Here the goal is a lattice parameter a of 4.3016 Å for GaAlAs2 (P-4m2), within 0.0200 Å, and the setting to vary is share of As replaced by Sb. All runs use PBE in the unnamed plane-wave code. Settings other than 0, 25, 50, 75 and 100 % could not be run, so only those values are covered.

At 25 %, the first calculation comes out at 4.1453 Å. The result falls short, but one point can't tell which way to move. At 0 %, the second run gives 4.0583 Å. The last two results, joined by a straight line, hit the target at roughly 70 %. So next is 75 %, giving 4.3146 Å. At 75 %, with 4.3146 Å, the target of 4.3016 Å is met. In total it took three runs.